**A screen of crystals that contain aluminium by volume per atom**

We looked for a crystal among 12 crystals that contain aluminium whose volume per atom is 22.248 Å³, with a tolerance of 0.070 Å³. Each candidate was calculated in turn with GFN1-xTB in tblite. We already have the mean atomic mass for all candidates. It is given in the following table.

```json
[
  {"candidate": "AlGa2InP4", "structure": "Amm2", "mean atomic mass (u)": 50.64},
  {"candidate": "Al2Ga2SbAs3", "structure": "Fmm2", "mean atomic mass (u)": 67.49},
  {"candidate": "Al5GaAs6", "structure": "Pmm2", "mean atomic mass (u)": 54.51},
  {"candidate": "AlGa2AsP2", "structure": "C222_1", "mean atomic mass (u)": 50.55},
  {"candidate": "Al2Ga2AsP3", "structure": "P3m1", "mean atomic mass (u)": 45.16},
  {"candidate": "Al4AsP3", "structure": "P-43m", "mean atomic mass (u)": 34.47},
  {"candidate": "Al6SbAs5", "structure": "P3m1", "mean atomic mass (u)": 54.86},
  {"candidate": "Al3Ga4InAs8", "structure": "P3m1", "mean atomic mass (u)": 67.13},
  {"candidate": "Al2GaInP4", "structure": "Pmm2", "mean atomic mass (u)": 45.30},
  {"candidate": "AlGa3O6", "structure": "R3", "mean atomic mass (u)": 33.21},
  {"candidate": "AlGa2As2P", "structure": "Pm", "mean atomic mass (u)": 57.87},
  {"candidate": "Al5Ga3SbP7", "structure": "Cm", "mean atomic mass (u)": 42.67}
]
```

Earlier results for crystals that contain aluminium show that those with a higher mean atomic mass mostly have a larger volume per atom. We used this to guide which candidate to try. For Al2GaInP4, our first candidate, we get a volume per atom of 22.706 Å³. This is higher than we want, so we went to Al5Ga3SbP7, whose mean atomic mass of 42.67 u is lower. We get 22.200 Å³. Since this is within the tolerance of the target, we can stop here.